Our task concerns ZrAl2Sn (Pmm2). We look for the strain along [100] under uniaxial stress at which its uniaxial stress is 2.2 GPa, within 0.3 GPa. The calculations use PBE and run in VASP 6.6.1. Only the following settings can be chosen for a run: -2, -1, +1 and +2 %.

We begin at +1 %. The first run gives 1.2 GPa. The current value is too low. Here the physics helps, since more stretching needs more tensile stress. The next setting is therefore +2 %. It gives 2.3 GPa. This result is within the tolerance. No more runs are needed.